At which shear strain between [11-20] and [1-100] does the band gap of Mg3Cd3Te5Se (P3m1) reach 1.061 eV, within 0.005 eV? I ran PBE calculations in GPAW to find out. The runs are limited to the following settings: 0, +1.5, +3 and +4.5 %.

Starting at 0 % gives 1.166 eV.

The value from the first run is too high, and that run used the end setting of the range. So the only settings worth trying are on the opposite side. With +3 % the result is 1.098 eV.

A straight line through the last two runs reaches the target at about +4.6 %. The nearest available setting is +4.5 %, which gives 1.062 eV.

Good enough. The search ends here, after three runs in total.